Searching among crystals of space group P6_3/mmc for a crystal with a chosen density

Among 11 crystals of space group P6_3/mmc, one with a density of 5.074 g/cm³ within 0.200 g/cm³ is sought. The calculations use PBEsol in VASP, one candidate at a time.

Each candidate comes with a known mean atomic mass, listed here.

```
candidate  mean atomic mass (u)
Ge2Sn                     87.99
MgS                       28.18
BaTe                     132.47
Os                       190.23
PbO                      111.60
Ti2CS                     34.95
MoSe2                     84.63
BiTe                     168.29
CdTe                     120.00
MoTe2                    117.05
GaAs                      72.32
```

Among crystals of space group P6_3/mmc, a higher mean atomic mass has mostly gone with a higher density in earlier results, and the choice here follows this. A first calculation on MoTe2 yields 7.882 g/cm³. Since the result is too high, Ge2Sn is chosen next for its lower mean atomic mass of 87.99 u, and it gives 6.941 g/cm³. Joining the last two results by a straight line gives a mean atomic mass of about 30.33 u. MgS, with 28.18 u, is nearest among those left and yields 2.237 g/cm³. Next, GaAs is chosen, since its mean atomic mass of 72.32 u lies nearest to the 64.25 u given by a straight line through the last two results. It gives 5.390 g/cm³. Too high. Next is Ti2CS, whose mean atomic mass of 34.95 u is lower, with a result of 4.797 g/cm³. Closest so far is Ti2CS, at 4.797 g/cm³. Based on the results and the search rule, the wanted mean atomic mass lies between 34.95 u and 72.32 u, but none of the candidates still untried falls there. The search is therefore closed without a match.